Looking for the strain along [001] under uniaxial stress that puts the lattice thermal conductivity at 300 K of Zn2TeSe (P-4m2) at 14.39 W/(m K) to within 0.06 W/(m K), using PET-MAD-S 1.6 calculations in UPET. The available settings are limited to 0, +1, +2 and +3 %, and the answer must be sought among these.

The first run, at 0 %, gives 15.63 W/(m K). Since the first run already used an extreme setting and its value was too high, the search can only move one way. +2 % is next and gives 14.81 W/(m K).

From a straight line through the two latest results, the target should be near +3.0 %. At +3 %, the closest option, the result is 14.41 W/(m K). Close enough to 14.39 W/(m K), so we're done.